## A crystal with a wanted mean nearest-neighbour distance among crystals of space group Pm

Using the unnamed code and r2SCAN+D3(BJ), the mean nearest-neighbour distance of 13 crystals of space group Pm is calculated candidate by candidate until one reaches 2.244 Å within 0.030 Å.

Already available for each candidate is its mean atomic mass, as listed here.

| candidate | mean atomic mass (u) |
|---|---|
| NbSO | 46.99 |
| GaIn3Se2S2 | 79.53 |
| LaScBr4Cl2 | 71.80 |
| Zr3TiAl3Ga | 59.03 |
| Nb2WMoSe4S4 | 75.81 |
| Bi3SbTe6 | 151.43 |
| Hf2WMoSe3S5 | 86.17 |
| Si3CN4 | 19.04 |
| VW3Te4S4 | 103.43 |
| ZrTiSe2S4 | 53.16 |
| As3PS6 | 44.81 |
| Mg3CdTe4 | 86.97 |
| ScBr2Cl | 60.05 |

To guide the choice, we use a trend from earlier results for crystals of space group Pm: those with a higher mean atomic mass mostly have a larger mean nearest-neighbour distance. For GaIn3Se2S2, the first candidate, the result is 2.489 Å. Too high, then. Next is Zr3TiAl3Ga, whose mean atomic mass of 59.03 u is lower, and it yields 2.867 Å. Contrary to expectation, Zr3TiAl3Ga takes us further from the target, a sign that mean atomic mass is not all that counts. We continue searching. To bring the result down, the search picks a crystal with a lower mean atomic mass: Si3CN4 (19.04 u). It gives 1.631 Å. Next, a linear estimate gives a mean atomic mass of about 38.87 u, and As3PS6, with 44.81 u, is the closest candidate left. It gives 2.244 Å. Since this crystal meets the target, the search is complete after four runs.